We have 8 crystals that contain magnesium. We want one with a bulk modulus of 57.4 GPa, give or take 5.0 GPa. Each candidate is calculated separately with MACE-MPA-0+D3(BJ) in MACE.

The next table shows one known value per candidate. It is the mean nearest-neighbour distance, taken from earlier calculations.

```
candidate           mean nearest-neighbour distance (Å)
CaMg7Si4 (P-43m)                                   2.73
MgZnGe2O6 (R3)                                     1.91
Mg3Zn2Se5 (I4/mmm)                                 2.68
Mg4ZnO5 (C2/m)                                     2.10
MgSc3HfIn3O12 (C2)                                 2.01
MgSiO3 (R32)                                       1.84
Mg6SiGeSn (Imm2)                                   2.74
Mg3Zn2CdTe6 (P3m1)                                 2.73
```

We can use earlier results for crystals that contain magnesium. In these, a larger mean nearest-neighbour distance usually comes with a lower bulk modulus. So the mean nearest-neighbour distance helps us choose.

The first candidate is MgZnGe2O6. Its bulk modulus comes out as 171.8 GPa. The value lies above the target. The next candidate should have a larger mean nearest-neighbour distance. Mg3Zn2Se5 has 2.68 Å, and it gives 73.9 GPa. This result is too high. So we pick a crystal with a larger mean nearest-neighbour distance. We choose Mg6SiGeSn, whose mean nearest-neighbour distance is 2.74 Å. It gives 56.5 GPa. That is a match. The crystal meets the target of 57.4 GPa, and the search ends after three runs.